It was to be determined which of 10 crystals that contain germanium has a minimum direct gap of 0.8 eV within 0.1 eV. Candidates were calculated one after the other using VASP at the r2SCAN level. The candidates are listed below together with their mean nearest-neighbour distance, taken from earlier calculations.

| candidate | structure | mean nearest-neighbour distance (Å) |
|---|---|---|
| Si4Ge3Sn | Pmm2 | 2.425 |
| Ge2N2O | Cmc2_1 | 1.787 |
| SiGe | Pmna | 2.380 |
| Si2GeSnO8 | P-1 | 1.806 |
| MgZrCdGeO6 | R3 | 1.968 |
| SiGeSn4O8 | P3m1 | 1.939 |
| ZrHfGe2O6 | P4mm | 2.044 |
| Hf2GeO6 | P-3m1 | 2.088 |
| HfSiGe2Sn4O16 | Fmmm | 1.928 |
| Mg2SiGeN4 | Pc | 1.838 |

Since, for crystals that contain germanium, a larger mean nearest-neighbour distance has mostly been accompanied by a smaller minimum direct gap in earlier results, candidates are chosen with this in view. The search was started with HfSiGe2Sn4O16. Its minimum direct gap was found to be 2.1 eV. Since the last result was too high, a candidate with a larger mean nearest-neighbour distance was taken. For Hf2GeO6 (2.088 Å), 2.8 eV was obtained. The result for Hf2GeO6 moved away from the target, contrary to the rule of thumb. The mean nearest-neighbour distance is therefore not the only factor, and the search was continued. A result above the target was obtained, so Si4Ge3Sn was selected, having a larger mean nearest-neighbour distance of 2.425 Å. The calculation gave 0.6 eV. A linear estimate from the last two results indicated a mean nearest-neighbour distance of about 2.394 Å. The nearest remaining candidate, SiGe (2.380 Å), yielded 0.8 eV. This crystal is therefore the one that was sought, and the search is ended.